The question is which strain along [001] under uniaxial stress brings the mean nearest-neighbour distance of Sc2AlN3 (I4/mmm) to 2.140 Å, within 0.005 Å. It is answered with PET-OMAD-S in UPET 0.3.1. The data set covers 0, +1.5, +3 and +4.5 % and no other settings.

First run: at 0 %, 2.096 Å.

The value so far is too low. Since stretching a crystal usually moves its atoms apart, the next run uses +3 %. It gives 2.149 Å.

The runs at 0 % and +3 % are on either side of the target. A run at +1.5 % in between gives 2.123 Å.

The results for +1.5 % and +3 % lie on either side of 2.140 Å. No setting lies between them. Neither result is within the tolerance. The best one is +3 %, which gives 2.149 Å. A straight line gives about +2.5 % for the target.